Using PBE+U in SIESTA 5.4.2, the lattice parameter a of 11 crystals of space group Fm-3m is calculated one candidate at a time until one lies within 0.0200 Å of 8.2528 Å. The mean atomic mass of each candidate is already known and is listed below.

| candidate | mean atomic mass (u) |
|---|---|
| K2NiF6 | 27.9 |
| Ba2ZrTiO6 | 51.0 |
| BaTi2SnO6 | 44.8 |
| BaSrTi2O6 | 41.7 |
| HfNiF6 | 43.9 |
| Sr2HfTiO6 | 49.8 |
| TiNiF6 | 27.6 |
| K2TaSbO6 | 47.7 |
| Ba2TiSnO6 | 53.7 |
| ZrNiF6 | 33.0 |
| K2TaVO6 | 40.6 |

The choice is guided by earlier results for crystals of space group Fm-3m, in which a higher mean atomic mass mostly coincides with a larger lattice parameter a. Starting with HfNiF6, the result is 8.0854 Å. The result falls short of the target. The next candidate therefore has a higher mean atomic mass: Ba2TiSnO6 (53.7 u), which gives 8.2486 Å. With a result inside the tolerance, this is the crystal sought, found after two runs.